Tuning the density of NaMo6Se8 (R-3) by biaxial strain in the (0001) plane

Aim: find the biaxial strain in the (0001) plane at which NaMo6Se8 (R-3) has a density of 7.0 g/cm³, within 0.1 g/cm³. The runs use PBEsol in VASP. Worth bearing in mind that runs are limited to -2.4, -1.2, 0, +1.2 and +2.4 %.

At -1.2 % the calculation returns 6.8 g/cm³. Current result too low. Physically, stretching a crystal usually lowers its density. That points towards -2.4 %, which returns 7.0 g/cm³. That is near enough to 7.0 g/cm³. Search finished after two runs.